# Screening crystals of space group P-6m2 by elastic constant C13

This part records a search among 10 crystals of space group P-6m2 for an elastic constant C13 of 63.93 GPa, within 4.00 GPa. Each candidate was calculated on its own with PET-MAD-S 1.6 in UPET.

Each candidate's mean nearest-neighbour distance is known from earlier calculations and is given in the following table.

| candidate | mean nearest-neighbour distance (Å) |
|---|---|
| Ta2WCN2 | 2.1876 |
| HfRuWC | 2.3164 |
| HfNb5N6 | 2.2122 |
| BaAlGe | 2.8783 |
| HfNb3N4 | 2.2118 |
| Ti4InSbC2 | 2.3438 |
| TaNb6P7 | 2.5415 |
| BaAlSi | 2.8523 |
| BaAlSn | 3.0371 |
| Ti12GaIn2Sn | 2.8841 |

Among crystals of space group P-6m2, the earlier calculations mostly pair a larger mean nearest-neighbour distance with a lower elastic constant C13. I applied this rule only to crystals of space group P-6m2 when choosing the next candidate.

The first candidate was HfNb3N4. Its elastic constant C13 came out as 82.98 GPa. Since the result was too high, the next candidate needed a larger mean nearest-neighbour distance. I chose Ti4InSbC2, with 2.3438 Å, and got 62.91 GPa. With this result within the tolerance, the search is over after two runs, and this is the crystal I was after.